**Choice of biaxial strain in the (010) plane for a target density in Co3Ir2Si10 (R-3m)**

Task: find the biaxial strain in the (010) plane that brings the density of Co3Ir2Si10 (R-3m) to 6.99 g/cm³ (tolerance 0.01 g/cm³). Method: r2SCAN, program: the unnamed code. The set of settings for which results can be obtained is limited to -2.4, -1.6, -0.8 and 0 %.

At 0 %, the first run yields 6.88 g/cm³. With the value too low, the next setting is chosen on the side indicated by physics: stretching a crystal usually lowers its density. This gives -0.8 %, with the result 6.93 g/cm³. From the last two runs, a straight line puts the target near -1.76 %. Taking the closest setting, -1.6 %, gives 6.99 g/cm³. This meets the target: at -1.6 %, the value is 6.99 g/cm³. The search took three runs.